The transverse strain of CrB (Cmcm) should come to 0.21 %, within 0.05 %. The question is which strain along [010] under uniaxial stress achieves this. Runs with r2SCAN+rVV10 in VASP 6.6.1 are used to find out. The search is limited to -2, -1, +1 and +2 %. Runs cannot be made at any other setting.

The search starts at +2 %. The result is -0.45 %. The value so far is too low. It is known that a crystal that is stretched in one direction usually shrinks across it. The next setting is therefore +1 %. It gives -0.23 %. A straight line through the last two runs reaches the target at about -1.0 %. The nearest available setting is -1 %. It gives 0.23 %. This is within the tolerance. The search ends.